We look for the pressure at which LiTi2AlO6 (Pmm2) has a lattice parameter c of 3.9092 Å. A deviation of up to 0.0300 Å is accepted. The calculations use PBE in Quantum ESPRESSO 7.5. We can run calculations at the following settings only: 0, 3, 6 and 9 GPa.

The first run is at 3 GPa. It gives 4.5196 Å. The current value is too high. From physics, pressure usually shortens the lattice parameters. The search therefore moves to 9 GPa. This run gives 3.8557 Å.

Between 3 GPa and 9 GPa the value crosses the target. The next setting, 6 GPa, lies in that range. It yields 3.9218 Å. The result falls inside the tolerance. The search is complete. By interpolation, the setting for exactly 3.9092 Å is about 6.57 GPa.